At which biaxial strain in the (0001) plane does the band gap of WMo3S8 (P-6m2) reach 0.631 eV, within 0.009 eV? PBE+D3(BJ) calculations in VASP are used to find out. Runs are available only at -1, 0, +1 and +2 %.

Run 1 at 0 %: 0.788 eV. Since the result lies above the target and the direction of change is not yet known, a second run follows at +1 %: 0.764 eV. The change was in the right direction but too small. Going further, to +2 %, gives 0.634 eV. The value falls inside the tolerance, and the search ends here.

All runs are collected in the following table, in the order of calculation.

<table>
<tr><th>strain (%)</th><th>band gap (eV)</th></tr>
<tr><td>0</td><td>0.788</td></tr>
<tr><td>1</td><td>0.764</td></tr>
<tr><td>2</td><td>0.634</td></tr>
</table>